# Finding the strain along [001] under uniaxial stress that gives PbTe (rock salt) a wanted mean nearest-neighbour distance

We want the mean nearest-neighbour distance of PbTe (rock salt) to be 3.2275 Å, within 0.0020 Å, and vary the strain along [001] under uniaxial stress to get there. The calculations use PBE in GPAW. The calculations are limited to -1.5, -1, -0.5 and 0 %, and no other settings are possible.

The first run, at 0 %, gives 3.2772 Å. Current value: too high. Because stretching a crystal usually moves its atoms apart, the search moves toward -0.5 %. Result: 3.2607 Å. Drawing a straight line through the last two points puts the target near -1.51 %. We run at -1.5 %, the closest setting, and get 3.2279 Å. With this, the target 3.2275 Å is met within the tolerance. The search is complete.

For reference, here are the runs described above, listed in the order they were done.

| strain (%) | mean nearest-neighbour distance (Å) |
|---|---|
| 0 | 3.2772 |
| -0.5 | 3.2607 |
| -1.5 | 3.2279 |